Screening gallium-doped crystals for a chosen value of the substitution energy

Among 14 gallium-doped crystals, the aim is to find one with a substitution energy of 0.960 eV, within 0.060 eV, calculating one candidate at a time with HSE06 in the unnamed plane-wave code.

Listed in the following table is the change in volume per atom of each candidate, as obtained in earlier calculations.

```
candidate    crystal structure                      defect  change in volume (%)
Nb3Sn                    Pm-3n  Ga-doped, cell of 32 atoms                 -0.95
AlCu                      C2/m  Ga-doped, cell of 30 atoms                  0.11
Pd2Si                    P-62m  Ga-doped, cell of 27 atoms                  0.66
TiTaAl2                 P4/mmm  Ga-doped, cell of 32 atoms                 -0.16
TiAlCu2                Heusler  Ga-doped, cell of 32 atoms                 -0.08
Hf5Si3                P6_3/mcm  Ga-doped, cell of 32 atoms                  0.49
InCuTe2                  I-42d  Ga-doped, cell of 32 atoms                 -1.20
Cu2GeSe2S                 Imm2  Ga-doped, cell of 30 atoms                 -0.35
Hf2Ge                   I4/mcm  Ga-doped, cell of 24 atoms                  0.35
W2B                     I4/mcm  Ga-doped, cell of 24 atoms                  3.03
InPd3                   I4/mmm  Ga-doped, cell of 32 atoms                 -1.00
CuAgHgGeTe4                I-4  Ga-doped, cell of 32 atoms                 -0.12
CuSn                 NiAs type  Ga-doped, cell of 32 atoms                 -1.28
ScPd6Sb                 P4/mmm  Ga-doped, cell of 32 atoms                 -0.96
```

Among gallium-doped crystals, a larger change in volume per atom has mostly gone with a higher substitution energy in earlier results, and the choice of candidates follows this.

For Ga-doped CuAgHgGeTe4, the first candidate, the substitution energy comes out as -0.522 eV. Next comes Ga-doped W2B, chosen for its larger change in volume per atom of 3.03 % because the last result was too low, and it yields 2.578 eV. To bring the value down, the next candidate is Ga-doped Pd2Si, whose change in volume per atom is smaller at 0.66 %. The result is -0.017 eV. Taken together, the three runs narrow the expected change in volume per atom of the wanted crystal to the range between 0.66 % and 3.03 %, with 0.960 eV as the aim. None of the candidates not yet tried lies in that range, so the search stops here. The closest value obtained was -0.017 eV, for Ga-doped Pd2Si.